Which of 11 crystals that contain rhodium has a formation energy of -0.744 eV/atom, within 0.040 eV/atom? We calculate the formation energy with SevenNet-l3i5 in SevenNet, one candidate at a time.

For every candidate, the mean atomic mass is already known. It is given in the following table.

| candidate | structure | mean atomic mass (u) |
|---|---|---|
| Rh3OsB8 | Amm2 | 48.8 |
| Al4CuRh | P4/mmm | 45.7 |
| Co2Rh3Ru | C2/m | 87.9 |
| CoRh | WC type | 80.9 |
| CuRh | WC type | 83.2 |
| Al4Co2RhRu | I4/mmm | 53.7 |
| Ti2Al5Ni2Rh5 | P4mm | 61.6 |
| Cr3Rh5 | Amm2 | 83.8 |
| MgZnRh4O8 | F-43m | 45.0 |
| Al3NiRh | P3m1 | 48.5 |
| YRh5 | P6/mmm | 100.6 |

Among crystals that contain rhodium, earlier results suggest that the formation energy is mostly higher when the mean atomic mass is higher. The search makes use of this trend.

A first calculation for Cr3Rh5 gives -0.143 eV/atom.

Too high. The next choice is Al4Co2RhRu, with a lower mean atomic mass of 53.7 u, and it yields -0.772 eV/atom.

The search ends here, as this crystal matches what we were looking for.